### Screening crystals that contain nickel by minimum direct gap

For 9 crystals that contain nickel, a minimum direct gap of 1.21 eV is sought, within 0.01 eV. One candidate at a time is calculated, using WC in Elk 10.4.9. Relaxation of the structures was done beforehand, with PBEsol. The table below gives the known mean atomic mass of every candidate.

| candidate | mean atomic mass (u) |
|---|---|
| HfNiPb | 148 |
| TiNiGe | 60 |
| HfNiSn | 119 |
| ZrNiSn | 90 |
| YNiSb | 90 |
| HfNiSi | 88 |
| TiNiSn | 75 |
| HfNiGe | 103 |
| TiNiSi | 45 |

For crystals that contain nickel, earlier results indicate that a higher mean atomic mass mostly goes with a smaller minimum direct gap. The candidates are chosen with this in mind. A first calculation is made for TiNiGe. It gives 1.38 eV. The value is too high. The next candidate, YNiSb, has a higher mean atomic mass (90 u). For it, 1.27 eV is obtained. The target is placed at a mean atomic mass of about 106 u by a straight line. The nearest candidate left is HfNiGe, with 103 u. It gives 1.21 eV. With this crystal, the search is complete after three runs.